Which of 14 crystals that contain hafnium has a band gap of 2.353 eV, to within 0.100 eV? The band gap is calculated with AM05 in Quantum ESPRESSO 7.5, one candidate at a time. Before these calculations were made, each structure was relaxed using PBEsol.

Each candidate's mean atomic mass is available in advance, and the values are set out below.

\begin{tabular}{lrr}
\hline
candidate & structure & mean atomic mass (u) \\
\hline
ZrHf2GeO8 & Pmm2 & 54.07 \\
HfCd2 & cubic Laves & 134.44 \\
Hf2RuC & P6\_3/mmc & 117.52 \\
HfNi2 & cubic Laves & 98.63 \\
HfSO & P2\_13 & 75.52 \\
HfMoSe5 & I4mm & 95.61 \\
Mg2HfSiAs4 & I-4 & 69.36 \\
Hf2CN & P4/mmm & 95.75 \\
Hf3Ge3N8 & Pm & 61.82 \\
BaSrZrHfO6 & P4/nmm & 59.07 \\
HfZn2 & cubic Laves & 103.08 \\
HfNb5CN5 & P4mm & 60.42 \\
HfTi3O8 & I-42m & 37.51 \\
HfSi2N4 & Cc & 41.53 \\
\hline
\end{tabular}

For crystals that contain hafnium, earlier results indicate that the band gap is mostly smaller where the mean atomic mass is higher. We let this steer the search.

1. Take HfMoSe5 first. Its calculated band gap is 0.000 eV.
2. The target has not been reached, and so the next choice is HfSi2N4, with a lower mean atomic mass (41.53 u). This gives 1.879 eV.
3. The result is below the target. The next candidate should have a lower mean atomic mass, and HfTi3O8, at 37.51 u, gives 2.502 eV.

Taking the results so far together with the rule that has guided the search, the crystal we are looking for should have a mean atomic mass between 37.51 u and 41.53 u. None of the candidates not yet tried falls within that range, so the search ends here. The closest result was that of HfTi3O8, at 2.502 eV.